**Finding a crystal with the right degree of spin polarisation near the Fermi level among crystals of space group P-3m1**

Here there are 10 crystals of space group P-3m1, and the goal is the one whose degree of spin polarisation near the Fermi level comes to 44.65 %, within 3.00 %. Each candidate is calculated separately with r2SCAN, using the unnamed code.

From earlier calculations we already know the volume per atom of each candidate, which is listed here:

| candidate | volume per atom (Å³) |
|---|---|
| LiVS2 | 15.9 |
| MnAg2N2 | 11.9 |
| CdCu2SnO4 | 14.4 |
| Na2MnN2 | 13.9 |
| CrAg2O2 | 13.0 |
| HfCdCu2O4 | 14.0 |
| MnCu2N2 | 9.6 |
| ZrCrN2 | 10.8 |
| VCuS2 | 15.2 |
| KErH2 | 20.0 |

Earlier results for crystals of space group P-3m1 show that a larger volume per atom mostly goes with a higher degree of spin polarisation near the Fermi level, and we use that to pick the next candidate.

Beginning with VCuS2, we get a degree of spin polarisation near the Fermi level of 99.32 %. We're above the target, so we pick MnCu2N2, whose volume per atom of 9.6 Å³ is smaller. That gives 44.43 %. This is the one we wanted, and the search ends after two runs.